The aim is to find the strain along [1-100] under uniaxial stress at which the volume per atom of MoC (WC type) equals 10.313 Å³ to within 0.010 Å³. Calculations were performed with r2SCAN in VASP. The computed settings are restricted to -2, -1, 0, +1 and +2 %.

Starting at 0 %, the calculation gives 10.375 Å³. It is known that stretching a crystal usually gives it more volume. As the value so far is too high, the next run used -1 % and yielded 10.315 Å³. This value lies within the tolerance of the target, and the search stops here.